We search among 10 crystals of space group P-4m2 for one with a band gap of 1.58 eV. A difference of 0.07 eV is allowed. Each candidate is calculated in turn with PBE in CP2K. We did not relax the structures again. They had been relaxed with PBEsol before.

The known values of the mean atomic mass are these:

| candidate | mean atomic mass (u) |
|---|---|
| SiC3 | 16 |
| Mn2CuAgAs2 | 72 |
| Ti2Pt2SnPb | 135 |
| InAu2Sn2Sb | 145 |
| ZrHfTi2O8 | 41 |
| Mn2AgPdAs2 | 79 |
| Zr3GeO8 | 40 |
| Zr2TaGeO8 | 47 |
| YNbO4 | 41 |
| CdCoO2 | 51 |

For crystals of space group P-4m2, earlier results link mean atomic mass and band gap. Where the mean atomic mass is higher, the band gap is mostly smaller. This helps us pick candidates. The search begins with CdCoO2, which gives 0.00 eV. Too low. We need a lower mean atomic mass, so we take Zr3GeO8 (40 u). It gives 1.07 eV. The value is below the target. Next comes SiC3, whose mean atomic mass is lower at 16 u. The result is 1.54 eV. We have found a match. SiC3 gives 1.54 eV.